## Finding the shear strain between [100] and [001] at which BaSrHf2O6 (P4/mmm) reaches a chosen band gap

Calculations with PBEsol in Quantum ESPRESSO 7.5 are used to find out which shear strain between [100] and [001] brings the band gap of BaSrHf2O6 (P4/mmm) to 3.566 eV, to within 0.010 eV. Calculations can only be carried out at the following settings: 0, +1.5, +3 and +4.5 %.

A first run is made at 0 %, and it gives 3.714 eV. Since the first result was too high and it came from the setting at the very end of the range, the search had to move in the only direction left. This led to +1.5 %, which gave 3.642 eV.

The last two results suggest, using a straight line, that the target lies at about +3.1 %. The run at +3 %, the nearest available setting, gives 3.569 eV. With 3.569 eV at +3 %, the target is met, and the search ends after three runs.